Matching a wanted maximum zone-centre phonon frequency without LO shift within a set of crystals of three elements

The search covered 10 crystals of three elements, and the aim was a maximum zone-centre phonon frequency without LO shift of 354.0 cm⁻¹, within 30.0 cm⁻¹. The maximum zone-centre phonon frequency without LO shift was obtained for each candidate in turn with PBEsol in VASP. For every candidate, the mean atomic mass had been known beforehand. The values are given below.

| candidate | structure | mean atomic mass (u) |
|---|---|---|
| NbBO4 | I4_1/amd | 27.95 |
| TiGaCu2 | Heusler | 61.17 |
| Ca6ZrO8 | Fm-3m | 30.65 |
| TaSbO5 | Pm | 54.67 |
| HfPdSi | half-Heusler | 104.33 |
| CaLa2S4 | I-42d | 63.73 |
| HfTiB4 | P6/mmm | 44.93 |
| TiCu4Pt | F-43m | 82.86 |
| Na2ZnGe | F-43m | 46.00 |
| SrSnO3 | cubic perovskite | 50.87 |

Previous results had indicated that, among crystals of three elements, a higher mean atomic mass usually meant a lower maximum zone-centre phonon frequency without LO shift, and candidates were chosen with this in view.

The first crystal calculated was NbBO4. Its maximum zone-centre phonon frequency without LO shift came out at 976.3 cm⁻¹. As the value was above the target, TiCu4Pt was calculated next, having a higher mean atomic mass, 82.86 u. It gave 392.7 cm⁻¹. Since the result was too high, the search moved to HfPdSi, a crystal with a higher mean atomic mass of 104.33 u. Its value was 272.1 cm⁻¹. At this stage the search was ended, having found no crystal that met the requirement. The guiding rule, applied to the results so far, called for a mean atomic mass between 82.86 u and 104.33 u. The untried candidates were examined and none lay within those bounds. TiCu4Pt had given the nearest result, with 392.7 cm⁻¹.